**Search among films that contain carbon for a given surface energy**

The search covers 11 films that contain carbon and looks for a surface energy of 3.806 J/m² within 0.100 J/m². Each candidate is calculated in turn with PBEsol in Quantum ESPRESSO.

The mean nearest-neighbour distance of every candidate is known from earlier calculations and is listed below.

| candidate | crystal structure | film | mean nearest-neighbour distance (Å) |
|---|---|---|---|
| Ta3NbC4(010) | C2/m | 7.9 Å | 2.138 |
| CaC2(110) | I4/mmm | 10.8 Å | 1.688 |
| Sc2CO(11-20) | P-6m2 | 5.7 Å | 2.093 |
| MoC(10-10) | NiAs type | 10.0 Å | 2.133 |
| Ti2C(110) | Fd-3m | 8.6 Å | 2.068 |
| Hf2Ti2C3N(11-20) | R-3m | 4.7 Å | 2.138 |
| Ta2NbCN2(010) | Amm2 | 13.7 Å | 2.060 |
| ZrTaC2(10-10) | R-3m | 3.7 Å | 2.123 |
| Hf2TiC3(001) | Immm | 9.6 Å | 2.160 |
| TaW2C3(11-20) | P-6m2 | 5.9 Å | 2.081 |
| GeC(001) | rock salt | 10.9 Å | 2.135 |

In earlier results on films that contain carbon, mean nearest-neighbour distances and surface energies mostly rise together, a larger mean nearest-neighbour distance going with a higher surface energy. The search relies on this.

Starting with ZrTaC2(10-10), the result is 3.130 J/m². Next, with a larger mean nearest-neighbour distance: Hf2TiC3(001) (2.160 Å), giving 3.796 J/m². With this crystal the target 3.806 J/m² is met, and the search ends after two runs.